## Search among crystals that contain gallium for a prescribed formation energy

Among 13 crystals that contain gallium, one with a formation energy of -1.043 eV/atom, within 0.040 eV/atom, is sought. The formation energy is calculated for one candidate at a time at the rev-vdW-DF2 level with CP2K 2026.2.

Earlier calculations provide the mean nearest-neighbour distance of every candidate, and these values are collected below.

| candidate | mean nearest-neighbour distance (Å) |
|---|---|
| AlGaW2S8 (Cm) | 2.3395 |
| GaGe2BiTe5 (R3m) | 2.9306 |
| Al3Ga2B3N8 (Pm) | 1.7128 |
| GaPbTe (R-3m) | 2.7646 |
| Ca2GaIn (Amm2) | 3.0711 |
| Ga3AuAs2Se2 (P-4m2) | 2.5062 |
| GaAl3N4 (Pm) | 1.9058 |
| GaIn3Sb4 (P-43m) | 2.7835 |
| AlGaSbAs (R3m) | 2.5440 |
| YAl2Ga2InN6 (P1) | 1.9617 |
| GaInSbN (Pmm2) | 2.2496 |
| AlGaIn2Te4 (P3m1) | 2.7323 |
| GaIn2 (P-62m) | 3.0756 |

Earlier results for crystals that contain gallium show that a larger mean nearest-neighbour distance mostly goes with a higher formation energy, and this trend is used to guide the choice of candidates.

The search begins with GaIn2, for which a formation energy of 0.029 eV/atom is calculated. The value exceeds the target, so a candidate with a smaller mean nearest-neighbour distance is chosen. For GaAl3N4 (1.9058 Å), -1.362 eV/atom is obtained. A linear estimate from the last two results puts the target near a mean nearest-neighbour distance of 2.1741 Å. The nearest remaining candidate, GaInSbN, with 2.2496 Å, yields 0.087 eV/atom. From a straight line through the two most recent results, a mean nearest-neighbour distance of about 1.9815 Å is expected to meet the target. YAl2Ga2InN6 (1.9617 Å) comes closest among those left and gives -1.015 eV/atom. This crystal is therefore the one sought, and the search was ended after four runs.